At what strain along a shortest lattice vector under uniaxial stress does the effective electron mass of Pt2SnTe3SeS2 (single layer) come to 0.98 mₑ, within 0.04 mₑ? To find out, we ran PBEsol calculations in CP2K at several settings. Only the settings -2.4, -1.2, 0 and +2.4 % are available for runs, so the search is limited to these.

The first run, at -1.2 %, gives 1.06 mₑ. The value is too high, and one run cannot show which direction helps, so we add a run at +2.4 %, giving 4.77 mₑ. The last step went the wrong way, so the next run is on the other side, at -2.4 %. It gives 0.97 mₑ. That is close enough to the target of 0.98 mₑ, and no further runs are needed.